The question is at which strain along [010] under uniaxial stress the uniaxial stress of TiSi2GeN4O2 (P1) reaches −1.8 GPa, within 0.4 GPa. I answered it with MACE-MPA-0 calculations in MACE 0.3.16. Runs are only possible at -2.4, -1.2, +1.2 and +2.4 %, so I'll stick to those.

First I tried +2.4 %. That gives 3.5 GPa. The result so far is too high, and more stretching needs more tensile stress. That points to +1.2 %, and the run there gave 1.8 GPa. Fitting a straight line to the last two points puts the target near −1.3 %, so I ran the closest available setting, −1.2 %, and got −1.8 GPa. This is close enough to −1.8 GPa, so no further runs were needed.